revTPSS calculations in VASP 6.6.1, one candidate at a time, seek a density of 4.2 g/cm³ (within 0.2 g/cm³) among 15 crystals that contain oxygen. Each candidate's mean atomic mass is known beforehand and listed below.

| candidate | mean atomic mass (u) |
|---|---|
| Ba2ZrTiO6 (P4/mmm) | 51.0 |
| SnO2 (rutile) | 50.2 |
| HgAs2O6 (P-31m) | 49.6 |
| TiSiO4 (Pmmm) | 23.3 |
| SiO2 (P3_221) | 20.0 |
| Li2TiTeO6 (R3) | 28.5 |
| CaO (rock salt) | 28.0 |
| CaTiO3 (cubic perovskite) | 27.2 |
| SiO2 (P4_12_12) | 20.0 |
| BiFeO3 (R3m) | 62.6 |
| BaCaRu2O6 (Amm2) | 47.6 |
| ZrTiPb2O6 (P4/mmm) | 64.9 |
| TiGe2O6 (C222) | 32.1 |
| ScInO3 (R32) | 41.6 |
| PbTiO3 (cubic perovskite) | 60.6 |

Among crystals that contain oxygen, those with a higher mean atomic mass have mostly had a higher density in earlier results, and the choice of candidates follows this.

1. The first candidate is Li2TiTeO6, with a density of 4.7 g/cm³.
2. This is too high, so a crystal with a lower mean atomic mass comes next: TiSiO4, with 23.3 u. It gives 4.2 g/cm³.

The result is within the tolerance, and this crystal is the one sought.